# Which of the films that contain aluminium has the wanted ionisation energy

I want to find, among 11 films that contain aluminium, one with an ionisation energy of 5.3 eV within 0.1 eV. Each candidate is calculated separately with PBEsol in Quantum ESPRESSO 7.5.

Here is the mean nearest-neighbour distance of each candidate as known from earlier calculations.

```
candidate,crystal structure,film,mean nearest-neighbour distance (Å)
Li3Al2GaO6(010),C2/m,8.5 Å,1.890
AlSb(110),zinc blende,17.5 Å,2.656
KTi2AlO6(110),Amm2,4.3 Å,1.835
Al3In2As5(100),I-4m2,8.3 Å,2.484
Sc2AlGaN4(110),P4/mmm,6.5 Å,2.067
VAlC2(10-10),P6_3mc,5.7 Å,1.949
Al2Ga5In3N10(11-20),–,"8 Å, Al at the surface",1.915
Al2GaN3(100),Cmc2_1,14.1 Å,1.869
LiAlO2(11-20),R-3m,7.0 Å,1.869
AlIn2As3(100),I-4m2,6.3 Å,2.550
AlAs(11-20),wurtzite,18.0 Å,2.442
```

Among films that contain aluminium, a larger mean nearest-neighbour distance has mostly gone with a lower ionisation energy in earlier results, and this guides my choice. I begin with Al2GaN3(100) and get an ionisation energy of 5.9 eV. To bring the value down I need a larger mean nearest-neighbour distance, so I calculate Sc2AlGaN4(110) (2.067 Å) and find 3.8 eV. A straight line through the last two results puts the target at a mean nearest-neighbour distance of about 1.926 Å. Of the crystals left, Al2Ga5In3N10(11-20) comes nearest (1.915 Å), and it gives 5.6 eV. The straight line through the last two results crosses the target at a mean nearest-neighbour distance of about 1.940 Å. I therefore calculate VAlC2(10-10) (1.949 Å), which gives 5.2 eV. That matches the target of 5.3 eV within the tolerance, so I stop here.